This workflow searches 11 crystals that contain indium for one whose c-axis lattice thermal conductivity at 300 K equals 11.11 W/(m K) to within 0.80 W/(m K), calculating candidates one after another with PET-MAD-S 1.6 in UPET. For each candidate, the Debye temperature is known from previous calculations. The values are as follows.

| candidate | elastic Debye temperature (K) |
|---|---|
| Al3GaInP5 (R3m) | 435.3 |
| In5Sb3P2 (R3m) | 215.8 |
| Al3GaInN5 (R3m) | 672.6 |
| Al3GaInAs5 (R3m) | 328.8 |
| Al3In2As3P2 (R3m) | 337.0 |
| ScAl2InN4 (R-3m) | 797.4 |
| AlIn4As2P3 (R3m) | 285.4 |
| Al3GaInSb5 (R3m) | 243.6 |
| GaIn5Sb6 (P3m1) | 198.1 |
| Ga2InAsP2 (I-4m2) | 334.0 |
| ScInN2 (R3m) | 414.3 |

The choice is guided by earlier results for crystals that contain indium, where the c-axis lattice thermal conductivity at 300 K is mostly higher when the Debye temperature is higher. For Al3GaInN5, the first crystal calculated, the c-axis lattice thermal conductivity at 300 K is 28.60 W/(m K). Since the result lies above the target, a crystal with a lower Debye temperature is taken next: Al3In2As3P2, at 337.0 K, which gives 11.40 W/(m K). With this value the crystal meets the requirement, and no further candidates need to be calculated.